The task is to find, among 9 crystals that contain zinc, one whose effective electron mass is 0.20 mₑ to within 0.01 mₑ. Each candidate is calculated separately with r2SCAN in VASP 6.6.1.

The minimum direct gap of the candidates, from earlier calculations, is as follows.

| candidate | structure | minimum direct gap (eV) |
|---|---|---|
| Zn2Pb3Se2S3 | Cm | 1.58 |
| Mg4ZnHgO6 | P-3m1 | 1.49 |
| Zn3BeSe4 | R3m | 2.29 |
| Sc2ZnSnN4 | Pm | 1.28 |
| ZnCd2Se3 | I-4m2 | 1.18 |
| MgZn2CdO4 | Amm2 | 1.15 |
| ZnAl3GaCdO8 | R3m | 3.51 |
| Zn7HgTe7Se | Pm | 1.00 |
| Zn2TeSe | R3m | 1.04 |

For crystals that contain zinc, earlier results show that minimum direct gap and effective electron mass mostly rise together: a larger minimum direct gap usually means a larger effective electron mass. The choice follows from this.

1. Our first choice is ZnCd2Se3, and its effective electron mass is 0.10 mₑ.
2. Too low. A larger minimum direct gap should help, so the next candidate is Zn2Pb3Se2S3, with a minimum direct gap of 1.58 eV. It gives 0.46 mₑ.
3. A linear estimate based on the last two results points to a minimum direct gap of about 1.29 eV. We take Sc2ZnSnN4, whose minimum direct gap of 1.28 eV is closest among those left, and get 0.20 mₑ.

This is the crystal we were looking for, so the search ends here.